## Looking for the right Young's modulus among crystals that contain phosphorus

Which of 11 crystals that contain phosphorus has a Young's modulus of 80.8 GPa, within 2.0 GPa? To find out, we calculate the Young's modulus with PET-OMat-S+D3(BJ) in UPET 0.3.1, one candidate at a time.

The table below collects the mean nearest-neighbour distance of each candidate, taken from earlier calculations.

```
candidate	structure	mean nearest-neighbour distance (Å)
Al4SbAsP2	Pm	2.412
Ga2AsP	P3m1	2.396
Ca3Ag3As2P	P3	2.772
Al4Ga3InAs2P6	Pm	2.376
Ga5InP6	Cm	2.367
Mg3P2	P-3m1	2.560
In4SbAsP2	Amm2	2.610
Al2GaAsP2	I-4m2	2.379
Al3Ga3AsP5	P3m1	2.370
KCdP	P4/nmm	2.923
GaIn5As5P	P3m1	2.576
```

Among crystals that contain phosphorus, a larger mean nearest-neighbour distance has mostly gone together with a lower Young's modulus in earlier results. That helps decide which candidate to try. The search begins with Al2GaAsP2, giving 113.9 GPa. That is too high, so the next pick has a larger mean nearest-neighbour distance: In4SbAsP2, at 2.610 Å. It gives 65.4 GPa. A linear estimate from the last two results points to a mean nearest-neighbour distance near 2.537 Å. Of those still untested, Mg3P2 is closest at 2.560 Å, and it comes out at 86.3 GPa. A straight line through the last two results puts the target at a mean nearest-neighbour distance of about 2.573 Å. Of the crystals left, GaIn5As5P comes closest, at 2.576 Å, and it gives 70.4 GPa. So the search closes without a find. To reach the target of 80.8 GPa, the guiding rule and the numbers gathered so far call for a mean nearest-neighbour distance between 2.560 Å and 2.576 Å. None of the candidates left to try sits there, and the nearest value we saw was 86.3 GPa, for Mg3P2.